# Lattice parameter a among crystals of space group R3

Which of 10 crystals of space group R3 has a lattice parameter a of 5.089 Å, within 0.060 Å? The lattice parameter a is calculated with r2SCAN+rVV10 in the unnamed plane-wave code, one candidate at a time. For guidance, here is the known mean atomic mass of each candidate:

| candidate | mean atomic mass (u) |
|---|---|
| Zn4SiGeSn2O12 | 39.6 |
| AlGa5As6 | 68.8 |
| Co3Si4Ge | 45.2 |
| AlGa5N6 | 38.3 |
| AlGa5P6 | 46.8 |
| LaScFeBiO6 | 54.5 |
| ScAl2BiO6 | 40.4 |
| AlIn3O6 | 46.7 |
| ScFeBi2O6 | 61.5 |
| CoNi3Si4 | 43.4 |

We rely on a trend seen in crystals of space group R3. There, the lattice parameter a is mostly larger when the mean atomic mass is higher. The trend applies only to crystals of space group R3. AlGa5As6 is calculated first and gives 6.896 Å. Since the result is too high, the next choice is Zn4SiGeSn2O12, with a lower mean atomic mass of 39.6 u. The calculation gives 5.092 Å. Its result lies within the tolerance of the target value, 5.089 Å. This crystal is the one sought.